To find the biaxial strain in the (0001) plane at which Al5As4P (R3m) has an in-plane stress of 0.728 GPa (within 0.200 GPa), I ran a series of PBEsol calculations with VASP 6.6.1. We can run the calculation at -1, -0.5, +0.5 and +1 % and at no other setting.

The first run, at +1 %, gives 1.586 GPa.

At this point the result is too high. We know that more stretching needs more tensile stress, so the search moves to +0.5 %, and that run gives 0.806 GPa. That falls within the tolerance, so no further runs are needed.